The task is to find the pressure at which TaVSe5 (I4mm) has a density of 6.819 g/cm³, to within 0.100 g/cm³. The calculations use PBEsol in the unnamed plane-wave code. Keep in mind that runs exist only for 0, 2, 4 and 8 GPa, so the answer must be one of these settings.

We begin at 0 GPa, where the calculation gives 4.117 g/cm³. Because pressure raises the density, a result that is too low tells us which side to search on. The next run uses 2 GPa and gives 4.304 g/cm³. The last step went the right way but not far enough, so the next run goes further, to 8 GPa. It gives 6.761 g/cm³. This meets the target within the tolerance, and the search stops after three runs.